# The biaxial strain in the (010) plane at which BaTeSe (Fmmm) reaches a target strain normal to the plane

Which biaxial strain in the (010) plane gives BaTeSe (Fmmm) a strain normal to the plane of 0.229 %, within 0.040 %? We address this with PBEsol calculations in VASP 6.6.1. Calculations are available only at -1, -0.5, +0.5 and +1 %.

We begin with +0.5 %, which gives -0.185 %. The result to date is too low. The next step follows from the fact that a crystal that is stretched in a plane usually gets thinner across it. Setting -0.5 % gives 0.203 %. The target, 0.229 %, is thus met within the tolerance. In total the search took two runs.